### How the strain along [001] under uniaxial stress controls the uniaxial stress of TiWSi2 (Pmc2_1)

Using VASP 6.6.1 and PBEsol, we look for the strain along [001] under uniaxial stress at which the calculated uniaxial stress of TiWSi2 (Pmc2_1) equals 3.214 GPa, allowing a deviation of 0.300 GPa. For this task, the runs have been set up at -2, -1, +1 and +2 % and at no other settings.

As a starting point we take -1 %, and the result is -1.837 GPa. Since the value is too low and more stretching needs more tensile stress, there is no need to test settings on the other side. The next run, at +2 %, produces 3.172 GPa. This is close enough to 3.214 GPa, so the answer is +2 %, where we obtain 3.172 GPa. The search took two runs.